## Lattice parameter a of TaNbCN (P3m1) as a function of pressure

Target: a lattice parameter a of 3.002 Å for TaNbCN (P3m1), within 0.001 Å. Setting varied: pressure. Method: PBE in CP2K 2026.2. Only the settings 0, 2.5, 5 and 7.5 GPa can be used here, so any value in between has to be judged from these runs.

The first run, at 2.5 GPa, gives 3.017 Å. At this point the result is too high. It is known that pressure usually shortens the lattice parameters. Following that, the next run uses 7.5 GPa, and the value there is 3.002 Å. This falls inside the tolerance, so no further runs are needed. In total the search took two runs.